The question here is which of 9 crystals of space group Pmmm that contain tungsten has a maximum zone-centre phonon frequency without LO shift of 232 cm⁻¹, within 20 cm⁻¹, where the maximum zone-centre phonon frequency without LO shift is calculated with SevenNet-l3i5 in SevenNet one candidate at a time.

For each candidate, the volume per atom is known from earlier work, and the table below summarises it.

```
candidate	volume per atom (Å³)
ZrTi2WO8	11.85
TaW3Si8	13.94
NiPdW2	14.62
Ir2RuWO8	11.28
CoNiIrW	12.98
HfTi2WO8	11.69
CoNiW2	13.11
WSi2PbO8	10.88
HfRu2W	16.35
```

The choice is guided by a pattern seen in earlier results for crystals of space group Pmmm that contain tungsten: a larger volume per atom mostly comes with a lower maximum zone-centre phonon frequency without LO shift. A first calculation for TaW3Si8 gives a maximum zone-centre phonon frequency without LO shift of 464 cm⁻¹. The target lies below this value. The next crystal should have a larger volume per atom, and NiPdW2, at 14.62 Å³, is chosen. Its result is 226 cm⁻¹. Since the result agrees with the target value, 232 cm⁻¹, within the tolerance, this is the crystal we wanted.